# Matching a desired bulk modulus within crystals that contain sulfur

The question is which of 11 crystals that contain sulfur has a bulk modulus of 50 GPa, within 1 GPa. Candidates were calculated one after another with Stillinger-Weber using LAMMPS 22 Jul 2025.

Values of the mean nearest-neighbour distance, obtained in earlier calculations, are available for all candidates and are listed below.

| candidate | mean nearest-neighbour distance (Å) |
|---|---|
| Zn4Cd8Te4Se5S3 (P1) | 2.53 |
| Cd3HgSe2S2 (Pmm2) | 2.57 |
| ZnCd3TeSe2S (Pm) | 2.53 |
| Hg6Te4SeS (C222) | 2.68 |
| Cd4Te2SeS (Pmm2) | 2.64 |
| Zn6Te2SeS3 (Pmm2) | 2.44 |
| Hg2SeS (Pmc2_1) | 2.56 |
| Cd2Hg2Te3S (Pm) | 2.67 |
| Zn5Te2Se2S (Cm) | 2.46 |
| Zn3CdSe2S2 (Fmm2) | 2.41 |
| Cd2HgTeSeS (C2) | 2.62 |

The selection was guided by earlier results for crystals that contain sulfur, in which a larger mean nearest-neighbour distance is mostly accompanied by a lower bulk modulus.

For Zn5Te2Se2S, the first candidate, the calculation gave 82 GPa. A crystal with a larger mean nearest-neighbour distance was needed after this high value, and Cd2Hg2Te3S, at 2.67 Å, was calculated, giving 48 GPa. A crystal with a smaller mean nearest-neighbour distance was needed after this low value, and Cd4Te2SeS, at 2.64 Å, was calculated, giving 48 GPa. As the value fell short of the target, Cd2HgTeSeS, whose mean nearest-neighbour distance is smaller at 2.62 Å, was calculated next and gave 50 GPa. Since the result corresponds to the target of 50 GPa, this crystal was taken as the one sought.